Using LAMMPS 22 Jul 2025 with MEAM, the search determines the biaxial strain in the (10-10) plane at which the volume per atom of CoCu (WC type) equals 11.523 Å³, within a tolerance of 0.020 Å³. No runs can be made between the listed settings, which are -1.6, -0.8, 0, +0.8 and +1.6 %.

The initial run is made at 0 % and returns 11.612 Å³. It is known that stretching a crystal usually gives it more volume. With the value so far too high, the workflow continues on the side this indicates and calculates −0.8 %, which yields 11.521 Å³. With this, the target of 11.523 Å³ is met within the tolerance, and no further runs are needed.